For CoNiRuSi6 (P3m1), the lattice parameter c is to be brought to 9.475 Å, within 0.003 Å, by varying the pressure. Calculations with PBEsol in GPAW supply the values. Results can be obtained at 0, 1.5, 3 and 4.5 GPa, but not at intermediate settings.

A first calculation at 0 GPa yields 9.541 Å. The value so far is too high. Since pressure usually shortens the lattice parameters, the next setting is 1.5 GPa. It gives 9.516 Å. By a linear estimate from the two most recent runs, the target lies at about 4.0 GPa. At 4.5 GPa, the nearest available setting, the result is 9.475 Å. This meets the tolerance. The search is complete.